This search concerns HfS3 (P2_1/m): which strain along [010] under uniaxial stress gives a minimum direct gap of 2.934 eV, within 0.005 eV? Each run is an SCAN0 calculation in VASP 6.6.1. The geometries were taken from an earlier relaxation with HSE06+D3. We can only run the calculations at -0.5, 0, +0.5 and +1 %.

The search opens with a run at 0 %, which gives 2.898 eV. That is too low. One run does not show which way to go, so a second run follows at −0.5 %. It gives 2.867 eV.

A straight line through the last two runs reaches the target at about +0.58 %. The nearest available setting is +0.5 %, which gives 2.932 eV. That result is close enough to the target of 2.934 eV, and we stop after three runs.